Using MACE 0.3.16 at the MACE-MPA-0 level, we search for the strain along [1-100] under uniaxial stress at which the density of SiC (R3m) equals 3.208 g/cm³ within 0.006 g/cm³. Runs could be performed exclusively at -3, -1.5, 0, +1.5 and +3 %, and no intermediate settings were considered.

A first calculation is made at 0 %, giving 3.148 g/cm³.

The current value is too low. As stretching a crystal usually lowers its density, the appropriate next setting is -1.5 %, for which the calculation returned 3.178 g/cm³.

A straight line through the last two runs reaches the target at approximately -3.0 %. The nearest available setting, -3 %, gives 3.208 g/cm³.

The result agrees with the target of 3.208 g/cm³ within the tolerance, which concludes the search.